Calculations with vdW-DF-cx in SIESTA are made, one candidate after another, to find which of 9 crystals of space group R-3c that contain oxygen reaches a density of 6.460 g/cm³ within 0.100 g/cm³.

Each candidate is listed below with its mean atomic mass, a quantity already known:

```
candidate  mean atomic mass (u)
LaGaO3                    51.33
YAlO3                     32.78
AlBiO3                    56.79
ScBO3                     20.75
LiNbO3                    29.57
GaBO3                     25.71
LuBO3                     46.76
LaAlO3                    42.78
AlInO3                    37.96
```

Within crystals of space group R-3c that contain oxygen, earlier calculations show that a higher density mostly accompanies a higher mean atomic mass. Candidates are chosen with this in mind.

The first candidate is YAlO3, for which the density comes out as 5.353 g/cm³. Being too low, this result points to a crystal with a higher mean atomic mass. The choice falls on LaAlO3 (42.78 u), which yields 6.485 g/cm³. Its value lies within the tolerance, and this crystal is accordingly the one that was sought. The search required two runs.